Among 8 crystals of space group P3m1 that contain sulfur, I searched for one with a density of 5.829 g/cm³, to within 0.060 g/cm³, calculating candidates one by one with Stillinger-Weber in LAMMPS 22 Jul 2025.

The mean atomic mass is already known for every candidate and is listed below.

<table>
<tr><th>candidate</th><th>mean atomic mass (u)</th></tr>
<tr><td>Zn6TeS5</td><td>56.68</td></tr>
<tr><td>Zn4SeS3</td><td>54.58</td></tr>
<tr><td>Cd6TeS5</td><td>80.20</td></tr>
<tr><td>Zn5CdSeS5</td><td>56.55</td></tr>
<tr><td>Zn3SeS2</td><td>56.54</td></tr>
<tr><td>Cd8Se3S5</td><td>81.03</td></tr>
<tr><td>Zn3HgTe2S2</td><td>89.51</td></tr>
<tr><td>Hg6TeS5</td><td>124.29</td></tr>
</table>

Among crystals of space group P3m1 that contain sulfur, a higher mean atomic mass has mostly gone with a higher density in earlier results, so I let that guide which candidate to try. I start with Zn5CdSeS5, which gives 4.447 g/cm³. That is too low, so I take a crystal with a higher mean atomic mass: Cd8Se3S5, with 81.03 u. It gives 5.200 g/cm³. The value falls short, so the next candidate is Zn3HgTe2S2, with the higher mean atomic mass of 89.51 u. I get 5.860 g/cm³. I stop at Zn3HgTe2S2, which gives 5.860 g/cm³, close enough to 5.829 g/cm³. I needed three runs.